## ZrHfSi2S2 (P4mm): the share of S replaced by Se for a given density

At which share of S replaced by Se does the density of ZrHfSi2S2 (P4mm) reach 6.97 g/cm³, within 0.05 g/cm³? Calculations with PET-OMAD-S in UPET 0.3.1 answer this. Runs are possible only at 0, 25, 50 and 75 %.

At 50 %, the first calculation gives 7.08 g/cm³. This is too high. One run does not show which way to go, so a second run follows at 75 %. It gives 7.31 g/cm³.

That moved away from the target. So the search turns to the other side, at 25 %, which gives 6.84 g/cm³. The target 6.97 g/cm³ is bracketed by two neighbouring settings, 25 % and 50 %. Both results lie outside the tolerance. So no setting is found. The closest is 50 %, which gives 7.08 g/cm³. Linear interpolation suggests about 39 %.